Choice of biaxial strain in the (001) plane for a set volume per atom of W2Mo (Cmme)

The question is at which biaxial strain in the (001) plane the volume per atom of W2Mo (Cmme) reaches 16.6 Å³, within 0.1 Å³. Calculations with PET-MAD-S 1.6 in UPET answer it. Only the settings 0, +1.2, +2.4 and +3.6 % are available for runs.

The search starts at 0 %. The value there is 15.9 Å³. The value so far is too low. It is known that stretching a crystal usually gives it more volume. The next setting is chosen on the side this points to. That setting is +1.2 %. It gives 16.1 Å³.

By a linear estimate, the target lies near +4.2 %. The next run uses +3.6 %, which is nearest. It gives 16.6 Å³. This lies within the tolerance, and the search ends.